At which pressure does the lattice parameter c of GaAlAs2 (R3m) come to 19.3967 Å, to within 0.0080 Å? This is answered here by LDA calculations using CP2K. Calculations are available only at the settings 0, 0.5, 1, 1.5 and 2 GPa.

The search is begun at 1.5 GPa, where 19.3582 Å is found. A value that is too low has been obtained up to this point. Given that pressure usually shortens the lattice parameters, the next run is made at 1 GPa. The result is 19.3990 Å. The run at 1 GPa gives 19.3990 Å, which satisfies the target. In all, two runs were required.